Using PBEsol in VASP, we look for the strain along [001] under uniaxial stress at which SrSnO3 (I4/mcm) reaches a volume per atom of 13.395 Å³, allowing a deviation of 0.006 Å³. The calculations can only be run at the following settings: 0, +0.75, +1.5 and +2.25 %.

Our first run is at +1.5 %. It gives 13.350 Å³. Our current result is too low. We know from physics that stretching a crystal usually gives it more volume. This points to +2.25 % as the next setting, and the calculation gives 13.392 Å³. With this value inside the tolerance, the search is complete after two runs.